Screening of crystals that contain germanium for a target volume per atom

Among 8 crystals that contain germanium, which one reaches a volume per atom of 14.83 Å³ within 0.10 Å³? RPBE calculations in VASP 6.6.1 test one candidate at a time.

For each candidate, the mean atomic mass is already available:

```
candidate           mean atomic mass (u)
CaPd2Ge2 (I4/mmm)                  79.64
ScGe (Cmcm)                        58.79
GaGe (zinc blende)                 71.18
HfGe (CsCl type)                  125.56
Os3Ge (Cu3Au type)                160.83
WGe (rock salt)                   128.24
LaRhGe3 (I4mm)                     91.94
Zr3Ge (Fm-3m)                      86.58
```

Earlier results for crystals that contain germanium show that those with a higher mean atomic mass mostly have a smaller volume per atom. This guides the choice among the candidates. The calculation for HfGe comes first and yields 19.23 Å³. To lower the result, a crystal with a higher mean atomic mass is taken: Os3Ge (160.83 u). Its result is 14.79 Å³. Its result meets the target of 14.83 Å³ within the tolerance, and the search among the crystals ends.